Choice of a crystal with a prescribed formation energy from crystals that contain magnesium

Which of 8 crystals that contain magnesium comes to a formation energy of -2.30 eV/atom, within 0.08 eV/atom? Calculations with PBE+D3 in Quantum ESPRESSO, made one candidate at a time, answer this. For each candidate, the mean nearest-neighbour distance was already available from earlier calculations. These values are as follows.

```json
[
  {"candidate": "MgCuSb", "structure": "half-Heusler", "mean nearest-neighbour distance (Å)": 2.66},
  {"candidate": "Mg2SnO4", "structure": "spinel", "mean nearest-neighbour distance (Å)": 2.02},
  {"candidate": "MgZnCdS3", "structure": "P3m1", "mean nearest-neighbour distance (Å)": 2.41},
  {"candidate": "MgCl2", "structure": "R-3m", "mean nearest-neighbour distance (Å)": 2.51},
  {"candidate": "Mg4SiSnO8", "structure": "F-43m", "mean nearest-neighbour distance (Å)": 1.88},
  {"candidate": "Mg2SiO4", "structure": "spinel", "mean nearest-neighbour distance (Å)": 1.79},
  {"candidate": "MgZnTe2", "structure": "P-4m2", "mean nearest-neighbour distance (Å)": 2.69},
  {"candidate": "MgZnCdTe3", "structure": "P3m1", "mean nearest-neighbour distance (Å)": 2.73}
]
```

Earlier results for crystals that contain magnesium show that those with a larger mean nearest-neighbour distance mostly have a higher formation energy, and I used this to guide the choice.

1. I began with MgCl2, which gave -1.98 eV/atom.
2. As the result was above the target, the next candidate needed a smaller mean nearest-neighbour distance. MgZnCdS3, with 2.41 Å, gave -1.01 eV/atom.
3. With MgZnCdS3, the value moved away from the target instead of toward it, so the mean nearest-neighbour distance cannot be the only factor. As the result was above the target, the next candidate needed a smaller mean nearest-neighbour distance. Mg4SiSnO8, with 1.88 Å, gave -2.56 eV/atom.
4. From the last two results, a linear estimate pointed to a mean nearest-neighbour distance of about 1.97 Å. Among the remaining candidates, Mg2SnO4 was closest, with 2.02 Å, and its result was -2.33 eV/atom.

With this result inside the tolerance, this crystal is the one sought, found after four runs.